Exercise: at which biaxial strain in its plane does the maximum atomic spin moment of TiVP2S6 (single layer) reach 1.40 μB, within 0.01 μB? We answer this with LDA calculations in GPAW. Consider only -1.6, -0.8, 0, +0.8 and +1.6 %, since runs at any other setting are not possible here.

At 0 %, the calculation yields 1.35 μB. The value is below the target, and a single point gives no direction. We therefore try +0.8 %, which gives 1.40 μB. Since this agrees with the target 1.40 μB within the tolerance, the search stops here.